We searched 12 crystals that contain tin for a formation energy of −0.7436 eV/atom within 0.0500 eV/atom, calculating one candidate at a time with HSE06 in VASP 6.6.1. Each candidate's volume per atom, from earlier calculations:

<table>
<tr><th>candidate</th><th>structure</th><th>volume per atom (Å³)</th></tr>
<tr><td>CdCu2SnSe2S2</td><td>C2</td><td>23.144</td></tr>
<tr><td>TaIrSn</td><td>half-Heusler</td><td>19.614</td></tr>
<tr><td>Cd2SiSnP4</td><td>I-4</td><td>23.276</td></tr>
<tr><td>ZnCdSn2Sb4</td><td>I-4</td><td>33.112</td></tr>
<tr><td>ZnSnSb2</td><td>I-42d</td><td>31.541</td></tr>
<tr><td>MgSn2S3</td><td>Immm</td><td>22.463</td></tr>
<tr><td>Cd2SnPbP4</td><td>I-4</td><td>26.182</td></tr>
<tr><td>Cu2HgSnSeS3</td><td>Cm</td><td>22.358</td></tr>
<tr><td>ZnCuAgSnSe4</td><td>C2</td><td>25.004</td></tr>
<tr><td>SnO2</td><td>P6_222</td><td>22.804</td></tr>
<tr><td>Be2SiSnSbAs3</td><td>P1</td><td>21.730</td></tr>
<tr><td>Ca6SiSnO2</td><td>Fm-3m</td><td>21.739</td></tr>
</table>

The choice is guided by earlier results for crystals that contain tin: where the volume per atom is larger, the formation energy is mostly higher. First up is ZnCdSn2Sb4: −0.1035 eV/atom. Above the target, hence Cd2SnPbP4 next, whose volume per atom of 26.182 Å³ is smaller. Result: −0.0460 eV/atom. Cd2SnPbP4 took the value further from the target despite its volume per atom, so the rule of thumb has limits here. We continue. Since the value is too high, we pick TaIrSn with its smaller volume per atom (19.614 Å³) and obtain −0.7269 eV/atom. This lies close enough to the target of −0.7436 eV/atom, which makes this crystal the answer.